The aim is to find the biaxial strain in the (001) plane at which ZnCdTe2 (Cm) reaches an in-plane stress of 1.798 GPa, to within 0.200 GPa. We use PBEsol calculations, run in VASP 6.6.1. Calculations are only available at the following settings: -3, -1.5, +1.5 and +3 %.

To begin with, we calculate at +1.5 % and get 0.923 GPa.

The value so far is too low. Since more stretching needs more tensile stress, the next setting to try is +3 %, which gave 1.772 GPa. With that, the result is within the tolerance and the search is done.